### The pressure that gives Rb2Se (antifluorite) a chosen mean nearest-neighbour distance

For Rb2Se (antifluorite), the mean nearest-neighbour distance depends on pressure. The aim is a value of 3.36 Å, within 0.01 Å. The calculations are done with SCAN in GPAW 26.7.0. The settings at which a calculation may be performed are restricted to 0, 1, 2 and 4 GPa.

A first calculation at 0 GPa gives 3.47 Å.

So far the result was too high. It is known that pressure usually brings the atoms closer together. That pointed to 2 GPa as the next setting. The run gave 3.36 Å.

The run at 2 GPa gives 3.36 Å. This meets the target of 3.36 Å. The search took two runs.